Goal: find the strain along [1-100] under uniaxial stress at which ReMoSe2S2 (P-6m2) has a uniaxial stress of 0.77 GPa (±0.20 GPa). All runs used PBE+D3(BJ) in the unnamed code. Runs are only available at -1, -0.5, +0.5 and +1 %.

A first run at +1 % gives 1.61 GPa.

So far the result is too high. Because more stretching needs more tensile stress, the setting moves to -0.5 %, which gives -0.86 GPa.

Drawing a straight line through the last two results gives about +0.49 %. At +0.5 %, the closest setting, the result is 0.82 GPa.

That is close enough, so the search stops after three runs.